Question: which pressure gives K4NaCl5 (I4/m) a mean nearest-neighbour distance of 2.931 Å, to within 0.010 Å? Runs with MACE at the MACE-MPA-0 level settle it. Runs are available only at 0, 2, 4 and 8 GPa.

Starting at 0 GPa, we obtain 3.027 Å. The current value is too high. Pressure usually brings the atoms closer together, so 2 GPa is the next choice, and it gives 2.931 Å. This lies close enough to the target of 2.931 Å, and the search is complete after two runs.